### Finding the strain along [001] under uniaxial stress that gives PbTiO3 (P4mm) the wanted electronic permittivity

At which strain along [001] under uniaxial stress does the electronic permittivity of PbTiO3 (P4mm) reach 6.07, within 0.01? We answer this with PBE calculations in VASP 6.6.1. The workflow accepts only -1.6, -0.8, 0, +0.8 and +1.6 % as settings, so the answer has to come from this list.

We begin with 0 %, which gives 6.15. Since the value is too high and one point gives no direction, we add a run at +0.8 %, which yields 6.11. Fitting a straight line to the last two runs puts the target near +1.60 %. We take +1.6 %, the closest setting, which yields 6.07. The result falls within the tolerance, and we stop after three runs.